# Search of crystals of space group P4/mmm for a crystal of given transverse speed of sound

This brief looks among 10 crystals of space group P4/mmm for one with a transverse speed of sound of 4.057 km/s, with a tolerance of 0.090 km/s. Runs use PET-OMat-S in UPET, one candidate at a time.

Each candidate's mean atomic mass is known in advance. The table gives it.

| candidate | mean atomic mass (u) |
|---|---|
| SnPbTe2 | 145 |
| Al6CoNi4Pt | 54 |
| Mg2CoAg | 54 |
| NiRuGe2 | 76 |
| TiNb4Ru5 | 92 |
| HfTi3Nb2N6 | 49 |
| NbAlCo2 | 59 |
| InNiCu2 | 75 |
| PdRuSi2 | 66 |
| TaVCN | 64 |

Guide for the choice: in earlier results for crystals of space group P4/mmm, crystals with a higher mean atomic mass have mostly had a lower transverse speed of sound. Starting with TiNb4Ru5, I obtain 2.513 km/s. The result is below the target. Next is HfTi3Nb2N6, whose mean atomic mass is lower at 49 u. It gives 4.102 km/s. This crystal meets the target, which ends the search after two runs.